# Screening crystals that contain arsenic for a given minimum direct gap

The task is to find, among 10 crystals that contain arsenic, one whose minimum direct gap is 5.567 eV to within 0.050 eV. Each candidate is calculated in turn with r2SCAN+D3(BJ) in GPAW 26.7.0. The structures used here had already been relaxed with another method, PBE+D3(BJ). To guide the search we use the mean atomic mass, already known for each candidate and listed below.

| candidate | mean atomic mass (u) |
|---|---|
| GaBAsN (P-6m2) | 42 |
| ZnHgAsI (P3m1) | 117 |
| AsH4F (Cmc2_1) | 16 |
| SiAsCl (Ima2) | 46 |
| Si3Ge3As2P4 (Cm) | 48 |
| MgZnAsI (P3m1) | 73 |
| As2IBrO2 (P4mm) | 65 |
| GePbAsP (R3m) | 96 |
| SrPbAsI (Pmm2) | 124 |
| CaZnAsI (P3m1) | 77 |

Earlier results for crystals that contain arsenic show that those with a higher mean atomic mass mostly have a smaller minimum direct gap. We use this to guide the choice.

1. For ZnHgAsI, our first candidate, the calculation gives 0.150 eV.
2. To bring the result up, we pick a crystal with a lower mean atomic mass, namely AsH4F at 16 u. The calculation gives 5.579 eV.

This crystal meets the target of 5.567 eV within the tolerance, so it is the one we were looking for. The search took two runs.